# Adjustment of biaxial strain in the (001) plane to reach a target volume per atom in GaCo (CsCl type)

Calculations with PBEsol in VASP 6.6.1 are used to find the biaxial strain in the (001) plane at which the volume per atom of GaCo (CsCl type) comes to 11.27 Å³, to within 0.01 Å³. Calculations are available only at -4.5, -3, -1.5 and 0 %.

A first calculation at 0 % yields 11.45 Å³.
Stretching a crystal usually gives it more volume, as is known. As the value so far is too high, the search continues with -1.5 %, which produces 11.40 Å³.
A linear estimate from the last two runs places the target at about -5.4 %. The run is made at -4.5 %, the nearest available setting, and gives 11.27 Å³.
This is within the tolerance of the target, and the search ends here.